# Search over biaxial strain in the (0001) plane for a chosen volume per atom of Al2Ni7Ge2 (P-6m2)

The volume per atom of Al2Ni7Ge2 (P-6m2) was to be brought to 12.36 Å³, within 0.02 Å³, by choosing the biaxial strain in the (0001) plane. Each run used MACE-MPA-0 in MACE. Runs were possible only at -2.25, -1.5, -0.75 and 0 %.

The first run, at 0 %, gave 12.48 Å³.

The value so far was too high. Since stretching a crystal usually gives it more volume, the next run used −0.75 %, which gave 12.35 Å³.

That met the target of 12.36 Å³ within the tolerance, which closed the search.